The search looks for the biaxial strain in the (001) plane that brings the band gap of Ba4Ti5PbO15 (P4/mmm) to 1.794 eV within 0.005 eV, using PBE calculations in Quantum ESPRESSO. Each run must use one of the following settings: 0, +0.75, +1.5 and +2.25 %.

The search starts at +0.75 % with a result of 1.767 eV.
To find the direction from a result that is too low, a second run is made at 0 %, giving 1.797 eV.
With this result inside the tolerance, the search for 1.794 eV is complete.